## Finding the thickness of a film with (100) faces that gives VO2 (rutile) a desired mean nearest-neighbour distance

We want to find the thickness of a film with (100) faces at which VO2 (rutile) has a mean nearest-neighbour distance of 1.822 Å, to within 0.002 Å, using LDA calculations in VASP 6.6.1. Calculations are available only at the following settings: 4.5, 6.8, 9.1 and 11.3 Å.

The search opens with a run at 6.8 Å, which gives 1.800 Å. The value is below the target, but a single run does not show the direction, so we try 4.5 Å next and obtain 1.770 Å. That moved away from the target. The next run is therefore on the other side, at 9.1 Å, and gives 1.821 Å. That is close enough to the target of 1.822 Å, and the search stops.